## A search over crystals of space group R3m that contain oxygen for a chosen value of volume per atom

Among 14 crystals of space group R3m that contain oxygen, we look for one with a volume per atom of 10.874 Å³, within 0.100 Å³. The volume per atom is calculated with LDA in SIESTA for one candidate after another. Before any calculation, we already know the mean atomic mass of each candidate, as listed below.

| candidate | mean atomic mass (u) |
|---|---|
| K3LiNb4O12 | 34.39 |
| MgCuO2 | 29.96 |
| CdCu2O4 | 43.36 |
| MgZn2CdO4 | 41.43 |
| NiAsO3 | 36.32 |
| MnNiAs2O6 | 35.95 |
| MgZn2Ga2O6 | 35.50 |
| K2TaNbO6 | 44.80 |
| MgAl2O4 | 20.32 |
| Zn3GaInO6 | 43.33 |
| GaCuO2 | 41.32 |
| CaSnO3 | 41.36 |
| SrZrO2 | 52.71 |
| AlInO3 | 37.96 |

To choose the next candidate, we use a trend seen in earlier results for crystals of space group R3m that contain oxygen: where the mean atomic mass is higher, the volume per atom is mostly larger as well.

We begin with MgZn2CdO4, for which the calculation gives 12.417 Å³. The result is above the target. We therefore try MgZn2Ga2O6, with a lower mean atomic mass of 35.50 u, and obtain 10.850 Å³. That is close enough to the target of 10.874 Å³, so this crystal is our answer.